Setting biaxial strain in the (0001) plane so that Ga4SeS3 (P3m1) has the wanted mean nearest-neighbour distance

Which biaxial strain in the (0001) plane gives Ga4SeS3 (P3m1) a mean nearest-neighbour distance of 2.3827 Å, within 0.0020 Å? Each run is a PBE+D3(BJ) calculation in VASP 6.6.1. The available settings are -1.6, -0.8, 0, +0.8 and +1.6 %, and no runs can be made at other values.

First run at 0 %: 2.3750 Å.

The last result is too low, and stretching a crystal usually moves its atoms apart. The next run therefore uses +1.6 % and gives 2.3906 Å.

On a straight line through the last two runs, the target falls at about +0.79 %. The run at +0.8 %, closest to that, gives 2.3828 Å.

This is within the tolerance, so the search ends.